### Strain along [010] under uniaxial stress needed for a given minimum direct gap in WMoO6 (Cmm2)

At what strain along [010] under uniaxial stress is the minimum direct gap of WMoO6 (Cmm2) equal to 1.01 eV, within 0.01 eV? PBEsol calculations in SIESTA give the answer. Structures had been relaxed with PBE before these calculations. Runs are possible only at the following settings: 0, +0.5, +1 and +1.5 %.

The first run, at +0.5 %, gives 1.07 eV. Too high. One point gives no direction, so the next run is at +1 %, with 1.13 eV. By a straight line through the last two points, the target lies at about 0.00 %. 0 % is the nearest setting and gives 1.01 eV. That result is close enough to 1.01 eV. The search stops after three runs.